# Finding a match in effective hole mass among crystals that contain selenium

Among 12 crystals that contain selenium, I looked for one with an effective hole mass of 0.25 mₑ, give or take 0.03 mₑ. Each candidate was calculated separately with r2SCAN+D3(BJ) in GPAW 26.7.0.

From earlier calculations we already know the minimum direct gap of every candidate:

| candidate | minimum direct gap (eV) |
|---|---|
| Ga2InTeSe2 (Cm) | 0.904 |
| Ga2In2Se3S (Cm) | 1.116 |
| Ga6In2Te3Se5 (P3m1) | 0.882 |
| Ga8Se7S (Pm) | 1.476 |
| HSe (P4_12_12) | 2.990 |
| HfSn4Se10 (P-3m1) | 1.250 |
| ZnCd3Se2S2 (Cmm2) | 1.390 |
| NaSbP2Se6 (C2) | 1.599 |
| ZrSnSe2S2 (P3m1) | 1.582 |
| W4SeS7 (Cm) | 1.673 |
| In4Se3S (Pm) | 0.906 |
| Ga6TeSe5 (Cm) | 1.303 |

Among crystals that contain selenium, the earlier data show minimum direct gap and effective hole mass mostly rising together: a larger minimum direct gap usually means a larger effective hole mass. The choice of candidates follows that. The first candidate is W4SeS7, and its effective hole mass comes out at 0.67 mₑ. Since the result is above the target, I picked a crystal with a smaller minimum direct gap, Ga2In2Se3S with 1.116 eV, and got 0.29 mₑ. The linear estimate from the last two results is a minimum direct gap of about 1.057 eV. In4Se3S comes closest among those left, with 0.906 eV, and gives 0.25 mₑ. This one meets the target of 0.25 mₑ, so the search ends here after three runs.